**Sc3In2N5 (R-3m): lattice parameter a controlled by pressure**

The target is a lattice parameter a of 3.243 Å for Sc3In2N5 (R-3m), to within 0.002 Å. The setting varied is pressure, and each run uses PET-OMat-S in UPET 0.3.1. Of all possible settings, only 0, 2, 4 and 8 GPa are covered by calculations.

A first calculation at 0 GPa returns 3.265 Å. At this point the value is too high. From physics, pressure usually shortens the lattice parameters, so 2 GPa comes next, with a result of 3.254 Å. The last two runs, joined by a straight line, point to roughly 4.0 GPa. 4 GPa is the closest setting available and yields 3.243 Å. With that, the result lies within the tolerance, and the search stops after three runs.